Finding the share of In replaced by Ga that gives In2O3 (Pbcn) a desired formation energy

This section seeks the share of In replaced by Ga at which In2O3 (Pbcn) attains a formation energy of -1.65 eV/atom, to within 0.01 eV/atom, using PBE as implemented in VASP. Calculations are available only at 0, 37.5, 50, 75 and 100 %, so the answer can be given only in terms of these settings.

A first calculation at 37.5 % gives a value of -1.61 eV/atom. With the value too high and only one point available, it is unclear which way the setting should move, so a further run is made at 0 %, where the result is -1.54 eV/atom. A linear estimate from the two latest runs gives about 59 % for the target, and the nearest available setting, 50 %, produces -1.64 eV/atom. No further calculation is required, as this result already lies within the tolerance.